For 10 crystals of space group Cmcm, the aim is to find one with a volume per atom of 17.41 Å³ (tolerance 0.80 Å³). The volume per atom was obtained one candidate at a time, using PBEsol in VASP 6.6.1.

The known values of mean atomic mass for all candidates are given in the following table.

| candidate | mean atomic mass (u) |
|---|---|
| NaH | 12.00 |
| BaSi | 82.71 |
| MgAgH3 | 27.04 |
| K | 39.10 |
| SnO | 67.35 |
| ScSi | 36.52 |
| CdS | 72.23 |
| Cr | 52.00 |
| YAlSi | 47.99 |
| LiH | 3.97 |

For crystals of space group Cmcm, earlier results show that a higher mean atomic mass mostly goes with a larger volume per atom. This was used to guide the choice. NaH was calculated first and gives 14.12 Å³. As the result is below the target, ScSi was chosen next for its higher mean atomic mass (36.52 u). This gives 17.67 Å³. The result lies within tolerance, so this is the crystal being searched for.